The task was to find, by calculation with PBEsol in the unnamed code, the biaxial strain in the (0001) plane at which AlGa2InSe6 (R3) has a strain normal to the plane of -0.61 % within 0.10 %. I should say that runs are possible at -1.6, -0.8, +0.8 and +1.6 % and at nothing in between.

I started at +1.6 %, which gave -1.18 %.

The value so far is too low. Since a crystal that is stretched in a plane usually gets thinner across it, the next setting belongs on the side that corrects this, so I tried +0.8 %, which gives -0.59 %.

This result is close enough to -0.61 %, so no further runs are needed. The search took two runs in total.

Between the runs, an interpolation puts exactly -0.61 % at about +0.827 %.